## Adjusting thickness of a film with (110) faces to reach a set band gap for LiH (rock salt)

Calculations with HSE03 in VASP 6.6.1 are used to find the thickness of a film with (110) faces at which the band gap of LiH (rock salt) equals 3.709 eV to within 0.004 eV. Relaxation of the structures had been done separately with PBEsol. The available settings are limited to 4.2, 7, 9.8 and 12.6 Å, and no runs are possible in between.

Starting at 4.2 Å, the result is 3.262 eV.
With 7 Å, the next run gives 3.684 eV. This follows from the first run, which used the outermost setting and returned a value that was too low, so only one side of the range was left to search.
Correct direction, insufficient step. Continuing to 9.8 Å gives 3.708 eV.
This is within tolerance of the target, and the search ends.